### Choosing the strain along [001] under uniaxial stress to tune the effective hole mass of TiO2 (P4_2/mnm)

We searched for the strain along [001] under uniaxial stress that brings the effective hole mass of TiO2 (P4_2/mnm) to 4.46 mₑ within 0.10 mₑ, using r2SCAN in the unnamed plane-wave code. The calculations are limited to -2.4, -1.6, -0.8 and 0 %.

Starting at 0 %, we obtain 2.54 mₑ. Since the first run was already at an end of the range and came out too low, all remaining settings lie on one side. -1.6 % is next and gives 3.51 mₑ. Right direction, too short a step. Going on to -2.4 % gives 4.49 mₑ. This lies close enough to the target of 4.46 mₑ, and the search is complete after three runs.